## Pressure as a means of setting the volume per atom of Mg2CdAg (Heusler)

The aim is to determine the pressure for which Mg2CdAg (Heusler) attains a volume per atom of 17.44 Å³, within a tolerance of 0.20 Å³. The calculations are carried out in VASP with PBEsol. Calculations are available only at the following settings: 0, 2, 4 and 8 GPa.

The initial setting is 0 GPa, and the corresponding result is 18.91 Å³. So far the result is too high. It is known that pressure lowers the volume per atom. The search therefore moves to 2 GPa, which yields 18.35 Å³. The straight line defined by the last two runs meets the target at approximately 5.3 GPa. The next run is therefore made at 4 GPa, the nearest available setting, giving 17.88 Å³. The last step moved the value in the right direction but not far enough, so the next run is made further on, at 8 GPa. It gives 17.09 Å³. The target of 17.44 Å³ is not reached within the tolerance at any available setting. It falls between the values obtained at 4 GPa and 8 GPa, which are neighbours in the list of settings. The setting 8 GPa gives the nearest value, 17.09 Å³, and linear interpolation suggests about 6.2 GPa for the target.